## A search over crystals that contain hafnium for a given band gap

Among 12 crystals that contain hafnium, one is sought with a band gap of 5.6 eV, within 0.1 eV. Since each band gap must be calculated with G0W0@PBE in VASP 6.6.1, the candidates are taken one by one. Structural relaxation was carried out beforehand, with PBE. The following table gives the known mean atomic mass of every candidate.

```
candidate           mean atomic mass (u)
CaHfS3 (R32)                          63
ZrHfTiSiO8 (I-4m2)                    39
ZrHfGe2O8 (I-4)                       45
RbKHfCl6 (F-43m)                      57
ZrHfO4 (Pmmn)                         56
KScHfSnO6 (Pm)                        48
NaHf2BiO6 (P4mm)                      68
HfGeO4 (I-4m2)                        53
Ba2ZrHfO6 (P4/mmm)                    64
Zr3HfO8 (P-42m)                       48
HfTl2As2S6 (P-3)                      84
Zr3HfO8 (P-4m2)                       48
```

The choice is guided by earlier results for crystals that contain hafnium, which show that those with a higher mean atomic mass mostly have a smaller band gap.

The first candidate is ZrHfGe2O8, and its band gap comes out as 5.8 eV. The value is above the target, which points to a higher mean atomic mass. Accordingly, Zr3HfO8 (P-42m) (mean atomic mass 48 u) is calculated and gives 5.7 eV. With this value the target of 5.6 eV is met within the tolerance, and this crystal is taken as the one sought.